Setting the in-plane stress of Ti2N (rutile) by biaxial strain in the (001) plane

Target: an in-plane stress of 2.35 GPa for Ti2N (rutile), within 0.40 GPa. Setting: biaxial strain in the (001) plane. Method: PBE in SIESTA. Runs can be done only at -1, -0.5, +0.5 and +1 %, and at no other settings.

Run one is at −0.5 % and comes out at −2.29 GPa. The value so far is too low. Since more stretching needs more tensile stress, the next run uses +1 %, which gives 4.25 GPa. Using a straight line through the two latest runs, the estimate is about +0.56 %. The nearest setting available is +0.5 %. Result: 2.19 GPa. Close enough to 2.35 GPa, so no further runs are needed.